Our goal was a volume per atom of 20.1 Å³, within 0.1 Å³, for CuBiTeO (P4/nmm). The question was which biaxial strain in the (100) plane gave this, and we found out by calculation with r2SCAN in VASP. We restricted ourselves to -1, 0, +1 and +2 %, because no calculations could be carried out at any other setting.

Our first run was at 0 %. It gave 19.6 Å³. We were too low at this stage. Since stretching a crystal usually gives it more volume, we moved to +1 %, on the side that should correct this. That run gave 19.8 Å³. A straight line through the last two runs reached the target at about +2.5 %. The nearest setting available was +2 %, which gave 20.1 Å³. This was close enough. The setting +2 % gave 20.1 Å³, and the search was finished after three runs.